One of 11 films that contain gallium is to be found whose ionisation energy is 6.019 eV, to within 0.050 eV. LDA calculations in SIESTA treat one candidate at a time. The crystal structures were relaxed beforehand with PBE.

From earlier calculations, the candidates have the following band gaps:

| candidate | crystal structure | film | band gap (eV) |
|---|---|---|---|
| GaCuSe2(110) | I-42d | 8.0 Å | 1.05 |
| GaP(0001) | R-3m | 6.4 Å | 1.60 |
| InGaZnO4(11-20) | R3m | 5.0 Å | 1.09 |
| Ga5As4P(11-20) | R3m | 8.1 Å | 1.10 |
| Al3Ga2Sb4As(100) | Imm2 | 8.7 Å | 0.61 |
| Al4GaSb5(11-20) | R3m | 8.8 Å | 0.77 |
| Al2GaInN4(010) | Cm | 6.5 Å | 1.61 |
| GaN(110) | zinc blende | 9.7 Å | 1.50 |
| Al3GaSb4(11-20) | R3m | 8.8 Å | 0.77 |
| Ga2SbAs(11-20) | R3m | 6.4 Å | 0.18 |
| MgGaInO4(11-20) | R3m | 5.1 Å | 1.38 |

For films that contain gallium, a larger band gap has mostly gone with a higher ionisation energy in earlier results, and the choice follows this.

GaCuSe2(110) is calculated first and gives 5.457 eV.

Since the value is too low, the next candidate has a larger band gap: GaN(110), with 1.50 eV. Result: 6.014 eV.

With this result the target 6.019 eV is met, and this crystal is the answer.